## Finding the strain along [010] under uniaxial stress that gives SnICl (Pnma) a target uniaxial stress

For SnICl (Pnma) we ask which strain along [010] under uniaxial stress gives a uniaxial stress of 0.24 GPa within 0.03 GPa. The answer comes from a series of rev-vdW-DF2 calculations carried out in VASP 6.6.1. Our choice is restricted to -1, -0.5, +0.5 and +1 %, because these are the only settings at which a run can be done.

We start at +0.5 % and obtain 0.12 GPa.

At this point the value is too low. Recall that more stretching needs more tensile stress. Following this, we move to +1 %, which gives 0.24 GPa. Since this lies within the tolerance, we stop here.